### Which pressure gives MoN (NiAs type) the wanted minimum optical phonon frequency

Goal: a minimum optical phonon frequency of 158.02 cm⁻¹ for MoN (NiAs type), within 0.50 cm⁻¹, by choice of pressure. The runs are done with PBE in the unnamed plane-wave code. Only the settings 0, 2.5, 5, 7.5 and 10 GPa are available for runs.

We start at 0 GPa and obtain 148.84 cm⁻¹. The first result, taken at an end of the range, was too low. This leaves only one direction open. Running with 5 GPa gives 154.02 cm⁻¹. A straight line through the last two runs reaches the target at about 8.9 GPa. The nearest available setting is 10 GPa, which gives 158.89 cm⁻¹. The target is bracketed by 5 GPa and 10 GPa. A run at 7.5 GPa gives 156.49 cm⁻¹. No available setting meets the target of 158.02 cm⁻¹. It lies between the results for the neighbouring settings 7.5 GPa and 10 GPa, but both miss the tolerance. The best of the two is 10 GPa, which gives 158.89 cm⁻¹. Linear interpolation places the target near 9.1 GPa.

Below, the runs described above are listed in the order they were made.

```
pressure (GPa)  min. optical phonon at Γ (cm⁻¹)
0                                        148.84
5                                        154.02
10                                       158.89
7.5                                      156.49
```